With PBE+D3 in CP2K, 9 crystals that contain oxygen are calculated one at a time until a minimum direct gap within 0.08 eV of 1.10 eV is found. No relaxation was performed at this stage. The structures had already been relaxed with PBE. For each candidate the mean atomic mass is known in advance. The table gives these values.

| candidate | structure | mean atomic mass (u) |
|---|---|---|
| TeO2 | P2_12_12_1 | 53.20 |
| AlInO3 | R-3c | 37.96 |
| CdSnO3 | R-3 | 55.82 |
| SiO2 | Pna2_1 | 20.03 |
| SiO2 | fluorite | 20.03 |
| AlInO3 | Cc | 37.96 |
| BaSnO3 | R32 | 60.81 |
| In2Ge2O7 | Fd-3m | 44.26 |
| RbAu3O2 | P-3m1 | 118.06 |

The choice is guided by earlier results for crystals that contain oxygen: in most of them, a higher mean atomic mass is accompanied by a smaller minimum direct gap.

AlInO3 (R-3c) is calculated first, giving a minimum direct gap of 2.03 eV.

This is too high, so a crystal with a higher mean atomic mass is taken next: CdSnO3, with 55.82 u. It gives 1.05 eV.

This crystal meets the target of 1.10 eV, which concludes the search after two runs.